The aim is to find the biaxial strain in the (001) plane that brings the minimum direct gap of GeO2 (rutile) to 1.41 eV, within a tolerance of 0.02 eV. The calculations are carried out with PBEsol in VASP. Calculations could be carried out only at the following settings: -1.2, 0, +1.2 and +2.4 %.

Starting at 0 %, the calculation yielded 1.56 eV. The value exceeds the target, and one run alone does not indicate the direction. A second run at +1.2 % gave 1.46 eV.

The change was in the right direction but insufficient, so the setting was moved further, to +2.4 %. It gave 1.38 eV. No available setting gives a result within the tolerance. The two settings on either side of the target of 1.41 eV are +1.2 % and +2.4 %, and the closer of them is +2.4 %, which gave 1.38 eV. Linear interpolation between their results indicates a setting of about +1.9 %.